**Finding the thickness of a film with (001) faces that gives BaO2 (I4/mmm) a chosen minimum direct gap**

Using LDA in VASP 6.6.1, we look for the thickness of a film with (001) faces at which the minimum direct gap of BaO2 (I4/mmm) equals 2.7 eV to within 0.1 eV. Before these calculations, the structures were relaxed with a different method, PBE. We can run the calculation at 3.5, 6.9, 10.4 and 13.8 Å, and at no other setting.

The search begins at 13.8 Å, with a result of 2.2 eV.

Because the first run already sat at the end of the range and came out too low, every remaining setting lies on one side of it. We therefore continued with 10.4 Å and obtained 2.3 eV.

Still short of the target, though the direction is right. A run at 3.5 Å gives 2.7 eV.

The result lies within the tolerance, which completes the search after three runs.